Zr3TiO8 (I-42m): setting the density by biaxial strain in the (001) plane

The question is which biaxial strain in the (001) plane brings the density of Zr3TiO8 (I-42m) to 5.684 g/cm³, within 0.009 g/cm³. Calculations with PET-MAD-S 1.6 in UPET 0.3.1 answer it. Runs are possible only at -0.8, 0, +0.8 and +1.6 %.

The first run, at 0 %, gives 5.620 g/cm³.

So far the result is too low. Since stretching a crystal usually lowers its density, the next setting is -0.8 %. It gave 5.683 g/cm³.

This meets the target of 5.684 g/cm³ within the tolerance. The search stops after two runs.